The task is to pick out, among 13 crystals of four elements, one with a shear modulus of 99 GPa, within 3 GPa. Each candidate is calculated in turn with SevenNet-l3i5 in SevenNet. Earlier calculations already provide the formation energy of each candidate, listed in the table below.

```json
[
  {"candidate": "NaLiY2S4", "structure": "Cm", "formation energy (eV/atom)": -1.830},
  {"candidate": "Sc2HfSiO7", "structure": "Cm", "formation energy (eV/atom)": -3.295},
  {"candidate": "LiNbSO", "structure": "Imm2", "formation energy (eV/atom)": -1.597},
  {"candidate": "Ga3In3TeSe5", "structure": "Pm", "formation energy (eV/atom)": -0.376},
  {"candidate": "SrNb2PbO6", "structure": "P4/mmm", "formation energy (eV/atom)": -2.349},
  {"candidate": "CaRuSeO2", "structure": "P4/mmm", "formation energy (eV/atom)": -1.144},
  {"candidate": "MgZnSi2O6", "structure": "R3", "formation energy (eV/atom)": -2.411},
  {"candidate": "AlGaIn2Se6", "structure": "P-6m2", "formation energy (eV/atom)": -0.464},
  {"candidate": "Pd3PtSiGe3", "structure": "Pm", "formation energy (eV/atom)": -0.497},
  {"candidate": "La2YAl3O9", "structure": "P-3m1", "formation energy (eV/atom)": -3.266},
  {"candidate": "Cd3HgTe2S2", "structure": "Cm", "formation energy (eV/atom)": -0.407},
  {"candidate": "Hf2Ti2VN5", "structure": "Imm2", "formation energy (eV/atom)": -1.612},
  {"candidate": "ZrSiN2O", "structure": "Cc", "formation energy (eV/atom)": -1.796}
]
```

The choice is guided by a trend seen in earlier results for crystals of four elements: those with a higher formation energy mostly have a lower shear modulus.

1. To start with, NaLiY2S4 is calculated and gives 27 GPa.
2. That is too low, so the next candidate should have a lower formation energy: La2YAl3O9, with -3.266 eV/atom. It gives 97 GPa.

The result sits close enough to the target to settle the matter, and the search ends with this crystal after two runs.